## Search over share of S replaced by Se for the band gap of In2S3 (Cc)

In2S3 (Cc): the share of S replaced by Se that gives a band gap of 2.536 eV within 0.040 eV is sought. Each run uses HSE06@PBE in GPAW 26.7.0. Geometry came from a prior PBEsol relaxation. The grid of settings is fixed at 0, 33.3, 66.7, 83.3 and 100 %, so every run has to use one of these.

Run 1: 66.7 %, result 1.932 eV. Result too low, direction unknown. At 100 %: 1.719 eV. Wrong direction. Switching to 33.3 % gives 2.322 eV. The last two runs put the target at about 10 % on a straight line. The closest setting, 0 %, gives 2.524 eV. 2.524 eV at 0 % is within tolerance. Search closed after four runs.